The task is to find which of 13 crystals of space group P2_1/c has a density of 2.83 g/cm³, within 0.20 g/cm³. The density is calculated for one candidate at a time with MACE-MPA-0+D3(BJ) in MACE 0.3.16. The mean atomic mass of each candidate is already known and is listed below.

| candidate | mean atomic mass (u) |
|---|---|
| HfO2 | 70.16 |
| CsBSe3 | 76.13 |
| NaHSeO4 | 23.85 |
| Na2Be2O3 | 16.00 |
| TiO2 | 26.62 |
| H7C11N | 8.06 |
| HfTiO4 | 48.39 |
| GeBr4 | 78.45 |
| PtI2 | 149.63 |
| YTaO4 | 55.64 |
| ZrO2 | 41.07 |
| Y2Si2O7 | 31.45 |
| HfSnO4 | 60.20 |

Earlier results for crystals of space group P2_1/c show that those with a higher mean atomic mass mostly have a higher density. The search uses this to choose the next candidate.

1. Calculation of TiO2 comes first and gives 4.57 g/cm³.
2. Since the value is above the target, a crystal with a lower mean atomic mass is chosen next. This is H7C11N, at 8.06 u, and it gives 1.42 g/cm³.
3. Drawing a straight line through the last two results places the target near a mean atomic mass of 16.37 u. Next is Na2Be2O3 (16.00 u), which gives 2.94 g/cm³.

The result is close enough to the target, and the search stops at this crystal.